Selection of a crystal with a target effective electron mass from crystals that contain yttrium

An effective electron mass of 0.201 mₑ, within 0.050 mₑ, was sought among 12 crystals that contain yttrium by calculating one candidate at a time with mBJ in VASP 6.6.1. Relaxation of the crystal structures had been carried out with r2SCAN before these calculations.

The candidates are listed below together with their minimum direct gap, as determined in earlier calculations.

```
candidate    structure  minimum direct gap (eV)
YAl2N3            C2/c                      3.0
NaLiY2Te4           Cm                      1.5
YNbO4             Cmmm                      3.3
YGa2N3            C2/c                      2.8
YSc4In3N8           Pm                      1.9
La2Y2Al2O9        P3m1                      3.4
YIn2N3            C2/c                      2.0
YAl2BiO6         P-3m1                      3.8
LuYTaNbO8           P2                      4.5
Y2In3BN6            Cm                      1.7
YScAlN3           P3m1                      2.4
Y3Sc3Ta2O14         C2                      4.9
```

Among crystals that contain yttrium, a larger minimum direct gap has been found in earlier results to go mostly with a larger effective electron mass, and the choice of candidates was guided accordingly.

The first candidate is La2Y2Al2O9, whose effective electron mass was calculated as 1.047 mₑ. The target having been exceeded, YScAlN3 was chosen for its smaller minimum direct gap of 2.4 eV. Its calculation gave 0.388 mₑ. A straight line through the last two results places the target at a minimum direct gap of about 2.1 eV. Of the remaining candidates, YIn2N3 comes nearest (2.0 eV), and it gave 0.200 mₑ. This crystal is thus the one that was looked for, and no further candidates were calculated.